I want the pressure that brings the mean nearest-neighbour distance of HfTiMo2 (P2/m) to 2.659 Å, within 0.001 Å, and I find it through PBEsol calculations in VASP. Calculations can be run at 0, 1.5, 3, 4.5 and 6 GPa, but not at values in between or beyond these.

The first run, at 3 GPa, gives 2.671 Å. At this point the result was too high. It is known that pressure usually brings the atoms closer together, so the next run used 4.5 GPa and gave 2.665 Å. The straight line through the last two results crosses the target at about 6.0 GPa. At the nearest setting, 6 GPa, I get 2.659 Å. The value is within the tolerance, which completes the search in three runs.